Which share of Al replaced by In gives AlN (zinc blende) a mean nearest-neighbour distance of 1.961 Å, within 0.007 Å? This is found by calculation, with PBEsol in the unnamed plane-wave code. Calculations are limited to 0, 25, 50, 75 and 100 %.

A first run is made at 100 %. It gives 2.159 Å. The first run used the setting at one end of the range, and its value was too high. Only settings on one side remain, so 75 % is next. It gives 2.007 Å. Still short of the target, so the search continues in the same direction to 25 %, giving 1.939 Å. A straight line through the two latest points meets the target at roughly 41 %. Next is 50 %, the nearest available, giving 1.975 Å. The search ends without a match. 25 % and 50 % are neighbours among the available settings, and their results bracket 1.961 Å, yet both fall outside the tolerance. The closer one is 50 %, with 1.975 Å. Linear interpolation puts the target at about 40 %.